We want to find the biaxial strain in the (0001) plane at which MoS2 (P6_3/mmc) has a density of 4.87 g/cm³, allowing a tolerance of 0.01 g/cm³. The calculations use MACE-MPA-0+D3(BJ) in MACE. The available settings for this search are -1.6, -0.8, 0, +0.8 and +1.6 %, so the answer has to be taken from these alone.

At 0 %, the starting point, the result is 4.99 g/cm³. Because stretching a crystal usually lowers its density, a result that is too high tells us which side of the range to try next. We therefore choose +0.8 % and obtain 4.93 g/cm³. From a straight line through the latest two values, the target falls at roughly +1.60 %. Running the nearest setting, +1.6 %, gives 4.87 g/cm³. The search is therefore complete after three runs.

All runs discussed so far are summarized in the following table, listed in the sequence in which they were carried out.

```
strain (%)  density (g/cm³)
0                      4.99
0.8                    4.93
1.6                    4.87
```